At what biaxial strain in the (001) plane does In3As2N (Imm2) reach a mean nearest-neighbour distance of 2.333 Å, to within 0.001 Å? Calculations with PBEsol in VASP answer this. Only the settings 0, +1, +2 and +3 % are available for runs.

At 0 %, the first value obtained is 2.329 Å. As stretching a crystal usually moves its atoms apart, and the result so far is too low, +2 % is tried next. It yields 2.337 Å. A linear estimate from the last two runs gives about +1.0 %. The nearest setting we can use is +1 %, and it yields 2.333 Å. That is close enough to the target of 2.333 Å, and the search stops after three runs.

Summary of runs, earliest first:

```
strain (%)  mean nearest-neighbour distance (Å)
0                                         2.329
2                                         2.337
1                                         2.333
```